Searching sheets that contain bismuth for a target ionisation energy

The aim was to find, among 13 sheets that contain bismuth, a crystal with an ionisation energy of 6.30 eV within 0.09 eV. Calculations used r2SCAN+D3(BJ) in GPAW 26.7.0, one candidate after another.

Earlier calculations give the band gap of every candidate. These values are listed below.

```
candidate                        form  band gap (eV)
BiSb3Te6                 single layer          0.989
BiClO                    single layer          3.182
Bi2Sb2Te5Se                  2 layers          0.630
BiI3                         2 layers          2.824
SrBiS2F                  single layer          1.089
BiSbS2I2                     2 layers          1.949
Bi2Se3                   single layer          1.216
Bi2TeSe2         parallel, Se over Se          1.282
Bi2Sb4Te3Se6             single layer          0.990
Bi2Te2S       turned 180°, Te over Te          1.055
Bi2BrClO2                    2 layers          2.781
AgBiCl2O                 single layer          1.413
BiSb3Te2Se4              single layer          1.129
```

We guided the choice by a trend seen in earlier results for sheets that contain bismuth. Those with a larger band gap mostly show a higher ionisation energy.

The first candidate is BiClO. Its ionisation energy is 7.69 eV. To lower the result, we chose BiSbS2I2, whose band gap is smaller (1.949 eV). This gives 5.89 eV. The result falls short of the target. Bi2BrClO2, with its larger band gap of 2.781 eV, gives 7.48 eV. The search ended without a match. From the results so far and the search rule, the wanted crystal should have a band gap between 1.949 eV and 2.781 eV. None of the untried candidates lies in this range. The closest result was that of BiSbS2I2, with 5.89 eV.